At which strain along [001] under uniaxial stress does the volume per atom of AlGaAsN (Pmm2) reach 15.91 Å³, within 0.01 Å³? Calculations with PBEsol in VASP 6.6.1 answer this. Calculations are available only at the following settings: -3, -2, -1 and 0 %.

We start at −2 % and obtain 15.95 Å³. The value so far is too high. Since stretching a crystal usually gives it more volume, the next run moves to −3 %, which gives 15.91 Å³. The target is reached at −3 %, with 15.91 Å³, after two runs.